The question was at which share of Si replaced by Ge the density of states near the Fermi level of HfCo2Si2 (I4/mmm) would reach 0.64 states/eV per atom, within 0.01 states/eV per atom. Calculations with N12 in VASP were used to answer it. Only the settings 0, 25, 50, 75 and 100 % were open to calculation.

The first run, at 25 %, gave 0.60 states/eV per atom. The value was too low. Since one run alone did not indicate the direction, a second one followed at 75 %, giving 0.64 states/eV per atom. This result met the target of 0.64 states/eV per atom within the tolerance, which ended the search after two runs.